The aim was a volume per atom of 9.931 Å³ for Ti4NbN5 (C2/m), within 0.010 Å³, by adjusting the biaxial strain in the (100) plane. All runs were PBE calculations in GPAW. I should mention that I'm limited to 0, +0.75, +1.5 and +2.25 %, and runs at any other setting aren't possible.

I started at +1.5 %, which gave 10.032 Å³. Because stretching a crystal usually gives it more volume, a value that is too high tells you which side of the range to search. I therefore went to +0.75 % and got 9.935 Å³. That falls within the tolerance, so no further runs were needed.